### Target density of states near the Fermi level in crystals of space group P4mm

Using r2SCAN in GPAW, the density of states near the Fermi level is calculated for candidates from 14 crystals of space group P4mm in turn until one lies within 0.04 states/eV per atom of 0.67 states/eV per atom. The calculations use geometries relaxed earlier with PBE.

Each candidate's mean atomic mass is known beforehand and is given in the table below.

```
candidate   mean atomic mass (u)
MnCo2Pt                    91.97
NaYInAg                    83.65
Ce2AlCo2As                 83.33
TiCoAuMo                   99.93
CrFe2Ni                    55.59
LaCeTa2Te2                149.35
Al2Ni2PtRu                 77.92
BaV2C2                     52.65
LaCeTa2Se2                133.15
NaSr2CBr                   58.03
InCuO2                     52.59
Al2Ni2CuPt                 71.66
BaPd2AsP                   91.21
Hf2TiMoN4                  69.60
```

In earlier results for crystals of space group P4mm, the mean atomic mass and the density of states near the Fermi level mostly rise together: a higher mean atomic mass comes with a higher density of states near the Fermi level. This is used to select candidates.

The search starts with BaPd2AsP, which gives 0.26 states/eV per atom. To bring the value up, LaCeTa2Se2 is calculated next, with a higher mean atomic mass of 133.15 u. It yields 1.20 states/eV per atom. Fitting a straight line to the last two points gives a target mean atomic mass near 109.50 u. TiCoAuMo, with 99.93 u, is the nearest candidate left and gives 0.95 states/eV per atom. The value exceeds the target, so the search moves to a lower mean atomic mass. MnCo2Pt, at 91.97 u, gives 0.68 states/eV per atom. With this result the target of 0.67 states/eV per atom is met, and the search stops after four runs.